The minimum direct gap of ZrTiO4 (I-4m2) should reach 2.42 eV within 0.01 eV. The biaxial strain in the (001) plane is varied to find the point. Method: WC, program: Quantum ESPRESSO. The choice is limited to 0, +1.5, +3 and +4.5 %. Runs at other settings are not possible.

The search starts at 0 %, which gives 2.54 eV. An extreme setting was used for the first run. The value it gave was too high. The search can only move one way from there. +1.5 % came next. It gave 2.46 eV.

The change was in the right direction. A further step to +4.5 % gives 2.38 eV. By a straight line through the last two results, the target lies near +3.0 %. +3 % is the closest setting available. It yields 2.42 eV. This is within the tolerance. The search ends here.